We look for the pressure that brings the lattice parameter c of Ba2ZrTiO6 (P4/mmm) to 4.13 Å, allowing a tolerance of 0.01 Å. The calculations use rigid-ion Morse in LAMMPS. Since calculations could be done at 0, 4, 8, 12 and 16 GPa only, the question must be answered among these values.

The first run, at 0 GPa, gives 4.16 Å.

4 GPa is the next choice: the value is too high, and pressure usually shortens the lattice parameters. It yields 4.13 Å.

This lies within the tolerance, so 4.13 Å counts as reached after two runs in total.